Looking for the biaxial strain in the (111) plane that puts the density of TiPtGe (half-Heusler) at 9.828 g/cm³ to within 0.010 g/cm³, using PBE calculations in CP2K 2026.2. The available settings are limited to -1, -0.5, 0, +0.5 and +1 %, and the answer must be sought among these.

Starting point 0 %, result 9.714 g/cm³. The value so far is too low. Since stretching a crystal usually lowers its density, the next run uses -0.5 %, which gives 9.774 g/cm³. The linear estimate says about -0.95 %. We ran the nearest available setting, -1 %, and got 9.834 g/cm³. That matches 9.828 g/cm³ within the tolerance. Search finished.

The table below collects the runs above, oldest first.

```
strain (%),density (g/cm³)
0,9.714
-0.5,9.774
-1,9.834
```